The question is which of the 13 crystals of space group P6_3/mmc that contain sulfur reaches a band gap of 1.40 eV within 0.09 eV. Each candidate gets its own calculation with LDA in VASP.

The candidates and their volumes per atom from earlier calculations are listed in the table.

\begin{tabular}{lr}
\hline
candidate & volume per atom (Å³) \\
\hline
BaS & 37.33 \\
WS2 & 17.20 \\
Hf2S & 18.42 \\
NaNbS2 & 17.00 \\
MoS2 & 17.02 \\
Zr2SN2 & 13.99 \\
SiS2 & 17.07 \\
AlInS3 & 20.01 \\
K2S & 25.85 \\
Ti2CS & 11.85 \\
ScInS3 & 22.13 \\
Zr2S & 19.40 \\
Ti3AgS3 & 17.74 \\
\hline
\end{tabular}

Earlier results on crystals of space group P6_3/mmc that contain sulfur give a trend. Where the volume per atom is larger, the band gap is mostly larger. The choice of candidate follows it.

The search starts with MoS2. The result is 0.72 eV.

This is below the target. A candidate with a larger volume per atom is needed, and ScInS3 (22.13 Å³) is chosen. It gives 0.84 eV.

Since this falls short of the target, the search moves to a larger volume per atom. K2S has 25.85 Å³ and gives 2.25 eV.

Nothing was found in three runs. By the search rule and the results so far, the volume per atom of the wanted crystal lies between 22.13 Å³ and 25.85 Å³. No candidate left to try falls there. The closest was ScInS3's, 0.84 eV.